**A crystal with a set minimum direct gap, chosen from crystals that contain gallium**

Among 9 crystals that contain gallium, the aim is to find a crystal with a minimum direct gap of 0.714 eV, within 0.060 eV. The calculations use AK13 in VASP and treat one candidate at a time. The calculations start from structures that had been relaxed beforehand with r2SCAN. Each candidate's mean atomic mass is known beforehand and is shown in the following table.

| candidate | mean atomic mass (u) |
|---|---|
| AlGa3InAs5 (R3m) | 73 |
| AlGaIn2Sb4 (R3m) | 102 |
| AlGa3InN5 (R3m) | 42 |
| AlGaIn2As4 (R3m) | 78 |
| AlGaIn2P4 (R3m) | 56 |
| Ga7Sb2As2P3 (R3m) | 70 |
| Ga2SbAs2P (Imm2) | 74 |
| AlGa3Sb4 (P3m1) | 90 |
| ScAl2GaN4 (P2/m) | 28 |

Since earlier results for crystals that contain gallium show that those with a higher mean atomic mass mostly have a smaller minimum direct gap, the mean atomic mass of each candidate offered a guide to where its minimum direct gap would lie.

1. Starting with AlGaIn2P4, the calculation gives 1.824 eV.
2. This is too high, so a crystal with a higher mean atomic mass is next: AlGa3Sb4, whose mean atomic mass is 90 u. It gives 0.740 eV.

This crystal is the one that was looked for, and the search ends after two runs.